### Finding the share of Ta replaced by Cr at which Ta2O5 (Pmmn) reaches a target lattice parameter a

This search varies the share of Ta replaced by Cr for Ta2O5 (Pmmn) until its lattice parameter a comes within 0.0020 Å of 3.8363 Å. Each run uses r2SCAN in the unnamed plane-wave code. Runs are possible only at 0, 6.25, 12.5 and 25 %.

The first run, at 6.25 %, gives 3.8279 Å.

That is too low. One run does not show which way to go, so a second run follows at 12.5 %. It gives 3.8200 Å.

The value moved away from the target. We turn around and try 0 %, which gives 3.8363 Å.

This lies within the tolerance, so the search ends after three runs.